We look for the pressure that brings the volume per atom of ScInO3 (P6_3/mmc) to 12.45 Å³ (tolerance 0.02 Å³), calculating with PBEsol in VASP 6.6.1. The choice is limited to 0, 1.5, 3, 4.5 and 6 GPa. Settings in between can't be run.

At 0 GPa, the result is 12.88 Å³. We are too high at the moment. Since pressure lowers the volume per atom, 3 GPa is the sensible next step. It comes out at 12.65 Å³. The linear estimate from the last two runs is about 5.6 GPa. The closest available setting is 6 GPa, and it gives 12.44 Å³. Good enough. The search is finished.

All runs described above, in the order they were made:

| pressure (GPa) | volume per atom (Å³) |
|---|---|
| 0 | 12.88 |
| 3 | 12.65 |
| 6 | 12.44 |